The search varies the biaxial strain in the (100) plane until the band gap of ZrPtSe4 (P2/c) matches 0.223 eV within 0.009 eV, using PBE+D3(BJ) in the unnamed plane-wave code. Runs are possible at -1, -0.5, 0, +0.5 and +1 % only.

The search begins at 0 %, which yields 0.316 eV. Too high so far. Since one run cannot show the direction, the search tries -0.5 % next, which gives 0.359 eV. A straight line through the last two runs reaches the target at about +1.08 %. The nearest available setting is +1 %, and it gives 0.226 eV. With this result inside the tolerance, the search concludes after three runs.